Calculations with VASP at the PBE level were carried out candidate by candidate to find which of 12 crystals of space group Cmcm has an electronic permittivity of 3.08 within 0.20. From earlier calculations, the band gap is available for all candidates. These values are listed below.

| candidate | band gap (eV) |
|---|---|
| Li4GeO4 | 4.1 |
| KTaO3 | 4.1 |
| NaClO4 | 5.4 |
| Li4SiO4 | 5.3 |
| NaHO | 2.8 |
| NbAsO4 | 1.4 |
| LiTaO3 | 3.7 |
| RbAuSe | 1.7 |
| LiMgVO4 | 3.3 |
| SrSnO3 | 2.1 |
| K2AgSb | 1.2 |
| BiAsO4 | 1.9 |

Since earlier results for crystals of space group Cmcm show that a larger band gap mostly goes with a lower electronic permittivity, the candidates are chosen with this in mind.

1. For the first candidate, LiMgVO4, the calculation gives 3.57.
2. Being too high, this led us to a candidate with a larger band gap, namely LiTaO3 (3.7 eV), for which the calculation gives 3.20.

As this value agrees with 3.08 within the tolerance, this is the crystal sought, and the search ends here.